Search of films that contain aluminium for a wanted ionisation energy

The question was which of 13 films that contain aluminium has an ionisation energy of 6.6 eV, within 0.1 eV. The ionisation energy was calculated with LDA in CP2K, for one candidate at a time. The crystal structures had been relaxed with PBEsol before these calculations were made. For each candidate the band gap was known beforehand from earlier calculations, as shown in the following table.

```
candidate           crystal structure                     film  band gap (eV)
AlAs(110)                           –  14 Å, As at the surface            0.8
GaAlSb2(11-20)                    R3m                    8.7 Å            0.6
TiAlBi2O6(11-20)                  R-3                   11.1 Å            1.0
Y2ScAlO6(11-20)                 P-6m2                    7.0 Å            3.1
Ga3AlN4(11-20)                   P3m1                    6.3 Å            2.0
GaAlAs2(010)                       Cm                   10.0 Å            1.3
YScAlN3(11-20)                   P3m1                    4.8 Å            0.6
AlGaInAs3(010)                   Imm2                    6.2 Å            0.2
Al2Ga2SbP2Cl3(100)                  –  10 Å, Sb at the surface            1.2
AlGa2In2As5(11-20)                R3m                    6.2 Å            0.3
AlInO3(11-20)                     R3c                    7.7 Å            1.7
Al2Ga2P2NCl3(100)                   –   10 Å, N at the surface            2.0
Sc2AlN3(001)                   I4/mmm                    6.5 Å            0.6
```

Among films that contain aluminium, earlier results indicate that the ionisation energy is mostly higher where the band gap is larger. This served as a guide in the search. The search was started with GaAlAs2(010), which gave 5.3 eV. Too low a result was obtained, and the next candidate, Al2Ga2P2NCl3(100), was picked for its larger band gap of 2.0 eV. Its result is 6.6 eV. The tolerance is met, so this is the crystal that was being looked for.